Among 11 crystals of space group Cmcm, which one has a longitudinal speed of sound of 7.65 km/s, within 0.20 km/s? We calculate the longitudinal speed of sound one candidate at a time with PBEsol in Quantum ESPRESSO. Each candidate's mean atomic mass is already available, as listed here:

```
candidate  mean atomic mass (u)
BaGe                      105.0
HfSi                      103.3
LiNbO3                     29.6
YGa                        79.3
VAlO4                      23.7
YGe                        80.8
ZrSi                       59.7
HfNi                      118.6
CsAg2I3                   121.6
BaPb                      172.3
CdSO4                      34.7
```

What guides the choice is a trend in earlier results for crystals of space group Cmcm: where the mean atomic mass is higher, the longitudinal speed of sound is mostly lower.

Beginning with CsAg2I3, we get a longitudinal speed of sound of 1.89 km/s. We're below the target, so we pick LiNbO3, whose mean atomic mass of 29.6 u is lower. That gives 5.15 km/s. Since that is too low, VAlO4, with a lower mean atomic mass of 23.7 u, is next. Result: 7.55 km/s. That settles it: this crystal is the one we were looking for.